**Finding the biaxial strain in the (001) plane that gives PdPt3Si2Ge2 (Pm) a set density**

At which biaxial strain in the (001) plane does the density of PdPt3Si2Ge2 (Pm) come to 11.921 g/cm³, within 0.030 g/cm³? We find out with MACE-MPA-0 in MACE. The runs exist for -2.4, -1.2, 0, +1.2 and +2.4 %, and for no other settings.

At 0 % the calculation gives 11.665 g/cm³. Here stretching a crystal usually lowers its density. Our result is too low, so −2.4 % is the sensible next step. It yields 11.925 g/cm³. That is close enough to 11.921 g/cm³, and we stop here after two runs.